Search over share of Te replaced by Se for a prescribed lattice parameter c of Te (P3_221)

Target: lattice parameter c of Te (P3_221) equal to 5.23 Å, tolerance 0.04 Å. Variable: share of Te replaced by Se. Method: LDA. Program: CP2K. Runs are available only at the following settings: 0, 16.7, 66.7, 83.3 and 100 %.

The initial calculation at 100 % yields 5.11 Å. First run: boundary setting, value too low. Consequently only one direction is open. The next run, with 66.7 %, returns 5.37 Å. From a linear estimate the target lies at about 85 %. At 83.3 %, the nearest available setting, the value is 5.25 Å. This is within the tolerance, and the search ends.

Runs, in chronological order:

| share replaced (%) | c (Å) |
|---|---|
| 100 | 5.11 |
| 66.7 | 5.37 |
| 83.3 | 5.25 |